The question is at which biaxial strain in the (10-10) plane the volume per atom of WMoN2 (P-3m1) reaches 10.34 Å³, within 0.02 Å³. I answered it with calculations using PBE in VASP. As for the grid, it covers 0, +0.8, +1.6 and +2.4 % and nothing in between, since no other settings could be run.

The first run, at 0 %, gives 10.16 Å³. So far the result is too low, and stretching a crystal usually gives it more volume. That points to +0.8 %, and running it gave 10.27 Å³. A straight line through the last two runs reaches the target at about +1.31 %. The nearest available setting is +1.6 %, which gives 10.38 Å³. The search ends without a match. Results for +0.8 % and +1.6 % bracket 10.34 Å³, yet both miss the tolerance. Of the two, +1.6 % is closer (10.38 Å³). A linear estimate puts the target at about +1.31 %.